For GaAs (wurtzite), the thickness of a film with (10-10) faces is varied until the surface energy comes to 0.744 J/m², within 0.006 J/m². The calculations use PET-OMAD-S+D3(BJ) in UPET. The available settings are 3.5, 6.9, 10.4 and 13.9 Å, and runs at any other setting are not possible.

A first calculation at 6.9 Å yields 0.841 J/m².

Too high. To find the direction, a second run follows at 10.4 Å, giving 0.854 J/m².

The result moved further from the target, so the setting is changed the other way, to 3.5 Å. It gives 0.747 J/m².

This is within the tolerance, and the search ends after three runs.